In this protocol the strain along [110] under uniaxial stress is varied until the density of AlNi (CsCl type), calculated with PBEsol in the unnamed code, matches 6.069 g/cm³ within 0.006 g/cm³. Runs are available at -2, -1, 0, +1 and +2 % and at no other setting.

A first calculation at -1 % gives a value of 6.099 g/cm³. As the current result is too high and stretching a crystal usually lowers its density, the search continues on the side this indicates, with +1 %. That run gives 6.040 g/cm³. Fitting a straight line to the last two results suggests a setting of about 0.0 %. The run at 0 %, which is closest to this estimate, gives 6.071 g/cm³. This lies within the tolerance around the target of 6.069 g/cm³, so the search ends here after three runs.